Using HSE06+D3(BJ) in the unnamed code, calculate the minimum direct gap of 14 crystals of three elements one by one until one comes to 2.8 eV within 0.1 eV. These calculations use geometries relaxed earlier with r2SCAN+D3(BJ).

The table gives the mean atomic mass of every candidate, already known before the search.

| candidate | structure | mean atomic mass (u) |
|---|---|---|
| H2C7O6 | P-1 | 12 |
| Sn4Se7S | Cm | 88 |
| H2Se6C7 | P-1 | 37 |
| H8SeC13 | P2/c | 11 |
| H8Se3C16 | P2_12_12_1 | 16 |
| HfTiS4 | P-3m1 | 59 |
| Te3H8C16 | P2_12_12_1 | 22 |
| AuC2N3 | Cmcm | 44 |
| Ge3As2P | C2/m | 66 |
| Zn2In2S5 | R3m | 58 |
| LiC2N3 | Cmcm | 12 |
| CuC2N3 | Cmcm | 22 |
| WMo3S8 | Imm2 | 61 |
| H8C13S | P2/c | 9 |

For crystals of three elements, a higher mean atomic mass has mostly gone with a smaller minimum direct gap in earlier results. This guides the choice here. Run 1: H8Se3C16, with a minimum direct gap of 3.5 eV. Since the last result is too high, tried H2Se6C7 (a higher mean atomic mass, 37 u) and got 1.8 eV. Too low, so next a crystal with a lower mean atomic mass: Te3H8C16 (mean atomic mass 22 u), which gives 2.8 eV. This crystal meets the target of 2.8 eV. Search ended after three runs.